The aim is to determine the share of Hf replaced by Zr for which HfWN2 (P-6) attains a density of 10.6 g/cm³, within a tolerance of 0.2 g/cm³. The calculations are carried out in VASP 6.6.1 with r2SCAN. Calculations are available only at the following settings: 0, 33.3, 66.7 and 100 %.

The initial setting is 0 %, and the corresponding result is 14.1 g/cm³. At the extreme setting used first, the value was too high. This leaves only the settings on one side to be tried. The run at 33.3 % gives 12.9 g/cm³. Linear estimation from the two latest results suggests a setting of about 97 %. The nearest one available, 100 %, returns 10.7 g/cm³. This is close enough to the target of 10.6 g/cm³ to satisfy the tolerance. The search therefore ends, having required three runs.